## Finding the biaxial strain in the (0001) plane that gives GaInAsP (R3m) a chosen density

The task is to find the biaxial strain in the (0001) plane at which GaInAsP (R3m) has a density of 5.25 g/cm³, within 0.01 g/cm³, using LDA in VASP. Calculations are available only at -1.5, -0.75, 0, +0.75 and +1.5 %.

At 0 %, the first run gives 5.14 g/cm³.

−1.5 % comes next and gives 5.25 g/cm³. It was chosen because the value so far is too low and stretching a crystal usually lowers its density.

That lies close enough to the target of 5.25 g/cm³, and the search stops here.